Goal: among 8 crystals that contain molybdenum, find one whose minimum direct gap is 1.46 eV, allowing 0.03 eV either way. We run WC in FLEUR for one candidate at a time. We relaxed the structures with rev-vdW-DF2 first and then ran the calculations on them. The table below gives the mean atomic mass of each candidate, which is known beforehand.

```
candidate	structure	mean atomic mass (u)
WMoSe4	P-3m1	99.28
Mo2TeSe2S	P3m1	84.92
MoSeS	P-6m2	68.99
Mo2Te3Se	P-6m2	108.95
MoSe2	P6_3/mmc	84.63
WMoS4	Pmma	68.01
WMoS4	P-6m2	68.01
WMoS4	P-3m1	68.01
```

To choose among the candidates, we lean on earlier results for crystals that contain molybdenum. In those, a higher mean atomic mass mostly came with a smaller minimum direct gap.

Our first calculation is for MoSeS. The result is 0.81 eV. Too low, so the next candidate should have a lower mean atomic mass. We take WMoS4 (Pmma) (68.01 u) and get 1.45 eV. So this crystal matches within the tolerance, and the search stops here.